The question was which of 13 crystals of three elements would reach a refractive index at 589 nm with excitons of 1.765, to within 0.040. To answer it, the refractive index at 589 nm with excitons was calculated for one candidate after another with G0W0+BSE, using VASP 6.6.1. For the geometry, structures that had previously been relaxed with HSE06 were used. Before the search began, the mean atomic mass of each candidate was known. It is given below.

| candidate | mean atomic mass (u) |
|---|---|
| Si3Ge3N8 (R3) | 29.6 |
| ScAuO2 (R-3m) | 68.5 |
| NaTaO3 (R3c) | 50.4 |
| Li2CO3 (P6_3/mmc) | 12.3 |
| TiSiO4 (F-43m) | 23.3 |
| SiGeO4 (F-43m) | 27.5 |
| SiGeO4 (I-4) | 27.5 |
| MgSiO3 (Cmcm) | 20.1 |
| YBiO3 (P-3m1) | 69.2 |
| BaSnO3 (cubic perovskite) | 60.8 |
| SiGe5N8 (Pm) | 35.9 |
| YBiO3 (P3m1) | 69.2 |
| SiPbO4 (F-43m) | 49.9 |

Among crystals of three elements, a higher mean atomic mass had mostly come with a higher refractive index at 589 nm with excitons in earlier results, so this trend was followed when picking candidates. The search began with ScAuO2. Its refractive index at 589 nm with excitons came out as 2.897. Since the result was above the target, I moved to a lower mean atomic mass and took MgSiO3 (20.1 u). This gave 1.767. Since this was close enough to 1.765, this crystal was the one looked for and the search ended after two runs.